This part of the report searches 12 films with (001) faces for one with an ionisation energy of 6.95 eV, within 0.08 eV, and the ionisation energy of each candidate is calculated in turn with TPSS in VASP. The crystal structures used here had already been relaxed with r2SCAN before these calculations were carried out.

The following table summarises the band gap of each candidate as known from earlier calculations.

| candidate | crystal structure | film | band gap (eV) |
|---|---|---|---|
| CsReO4(001) | I4_1/amd | 7.3 Å | 4.461 |
| MgTe(001) | rock salt | 17.9 Å | 0.807 |
| TaNO(001) | P2_1/c | 10.3 Å | 1.984 |
| NaI(001) | rock salt | 12.8 Å | 4.087 |
| AgCl(001) | rock salt | 13.6 Å | 1.099 |
| SrZrO3(001) | Pnma | 8.6 Å | 3.685 |
| SiO2(001) | C2/c | 10.3 Å | 2.235 |
| In2AsP(001) | P2_13 | 11.1 Å | 0.621 |
| BeO(001) | P4_2/mnm | 13.4 Å | 5.723 |
| NaSbO2(001) | C2/c | 8.7 Å | 1.975 |
| HfO2(001) | rutile | 8.0 Å | 3.455 |
| HfSnO4(001) | P2_1/m | 13.6 Å | 2.391 |

Previous results for films with (001) faces reveal a tendency for a larger band gap to accompany a higher ionisation energy, and the candidates were chosen with this in mind.

The first calculation was done for NaI(001), and the result is 6.04 eV. The value is below the target, so the search moves to a candidate with a larger band gap. This is BeO(001), whose band gap is 5.723 eV, and it gives 6.98 eV. This value is sufficiently close to the target, so this crystal is the one the search was aiming for.